**Determination of the biaxial strain in the (001) plane at which Ba2ZrSnO6 (P4/mmm) attains a target band gap**

It was to be determined at which biaxial strain in the (001) plane the band gap of Ba2ZrSnO6 (P4/mmm) comes to 1.922 eV within 0.020 eV. Calculations were performed with VASP at the PBE level. Calculations can be performed only at the following settings: -1.2, 0, +1.2 and +2.4 %.

The starting point was 0 %, for which 2.018 eV was found. With the value above the target and only one run available, a second point was required. At +1.2 %, 1.918 eV was obtained. The tolerance is met, and the search is concluded with two runs in total.